# Candidates from crystals of three elements for a given band gap

Goal: among 11 crystals of three elements, find one with a band gap of 0.51 eV (tolerance 0.04 eV). Each candidate is calculated separately in the unnamed plane-wave code at the PBE+D3(BJ) level.

Each candidate already has a calculated formation energy. These are:

```
candidate  structure  formation energy (eV/atom)
AuBiO2          P4mm                      −0.345
Cd2AsCl          R3m                      −0.341
Zr3Se4S2       P-3m1                      −1.456
In4Te3S3        P2/m                      −0.392
In8Se5S3          Pm                      −0.518
GeSn3S8        I-42m                      −0.421
Zn3In2Te6       P3m1                      −0.267
Bi3SbTe6          Pm                      −0.203
CdSnO2        P4/nmm                      −1.040
Ga4GeS8         C2/m                      −0.574
Ta2Br5Cl3         Cm                      −1.224
```

Choice of candidate uses a trend from earlier results: among crystals of three elements, those with a higher formation energy mostly have a smaller band gap. Run 1 is Bi3SbTe6. Result: 0.19 eV. To bring the value up, In8Se5S3 is chosen (formation energy −0.518 eV/atom, lower). Result: 0.52 eV. Close enough to 0.51 eV, so this crystal is the answer. Stopped after two runs.